### Screening crystals of space group R3m that contain antimony by volume per atom

We calculate the volume per atom of 10 crystals of space group R3m that contain antimony one by one with PET-OMat-S in UPET until one reaches 17.1 Å³ within 0.7 Å³.

The following table gives the known mean atomic mass for each candidate.

```
candidate    mean atomic mass (u)
Mn2NiPdSb2                  86.42
SnPbBiSb                   164.16
In2CuAu2Sb                 134.81
In8SbAs2P5                  84.06
AlIn6Sb5As2                105.32
In3Au2Sb                   143.36
Ga4Sb3As                    89.89
B4SbAsP2                    37.73
AlGa2In2Sb5                100.49
Ga4In3Sb7                  105.41
```

The choice follows a trend from earlier results for crystals of space group R3m that contain antimony: where the mean atomic mass is higher, the volume per atom is mostly larger.

The first candidate is AlGa2In2Sb5, and its volume per atom comes out at 32.7 Å³. The result is too high, so we move to a crystal with a lower mean atomic mass: B4SbAsP2, with 37.73 u. It gives 13.9 Å³. We are below the target and move to a higher mean atomic mass: In8SbAs2P5, at 84.06 u, yields 28.4 Å³. The search ends without a match. The results so far and the rule that guides the search place the wanted crystal at a mean atomic mass between 37.73 u and 84.06 u, but none of the untried candidates falls in that range. The closest result is that of B4SbAsP2, at 13.9 Å³.